My aim was to find the share of As replaced by P for which the density of AlGa4Sb3As2 (Cm) comes to 4.91 g/cm³ with an accuracy of 0.02 g/cm³. I did this with PET-MAD-S 1.6+D3(BJ) in UPET 0.3.1. Runs were possible only at 0, 25, 50, 75 and 100 %, so I had to choose from these values.

At 50 %, where I began, the value came out as 5.09 g/cm³. With the value too high and only one point so far, I needed a second run to see the trend. At 0 % I got 5.25 g/cm³. To correct the wrong direction of the last step, I ran 75 % next and obtained 5.00 g/cm³. I had moved in the right direction but was still short of the target, so my next run was at 100 %, further along. The result was 4.92 g/cm³. Because this result is within the tolerance of the target, I did not need any further runs.